We seek, among 10 films that contain bromine, a crystal whose electron affinity is 1.600 eV to within 0.050 eV. Each candidate is calculated in turn using PBEsol in Quantum ESPRESSO. The table lists the mean nearest-neighbour distance of every candidate, taken from earlier calculations.

| candidate | crystal structure | film | mean nearest-neighbour distance (Å) |
|---|---|---|---|
| SrCaPBr(110) | P4/mmm | 9.2 Å | 2.921 |
| NaBrO3(001) | P2_13 | 6.7 Å | 1.819 |
| LiBr(001) | rock salt | 10.8 Å | 2.618 |
| Li3Al3Br2F10(110) | – | 9 Å, Br at the surface | 1.790 |
| K5Br2Cl3(11-20) | R-3m | 6.8 Å | 3.103 |
| CsKBr2(11-20) | P-3m1 | 9.4 Å | 3.225 |
| CsCdBr3(10-10) | P6_3/mmc | 13.2 Å | 2.941 |
| BaBiBrO2(100) | I4mm | 6.1 Å | 2.423 |
| SrBrF(100) | P4/nmm | 8.4 Å | 2.630 |
| Ca2BrN(11-20) | R-3m | 7.3 Å | 2.431 |

The choice is guided by a trend seen in earlier results for films that contain bromine: a larger mean nearest-neighbour distance mostly comes with a smaller electron affinity.

The first run concerns Li3Al3Br2F10(110) and gives 2.816 eV. The result exceeds the target. We therefore choose SrBrF(100), whose mean nearest-neighbour distance is larger (2.630 Å), and obtain 1.626 eV. The condition is satisfied, and the search is complete after two runs.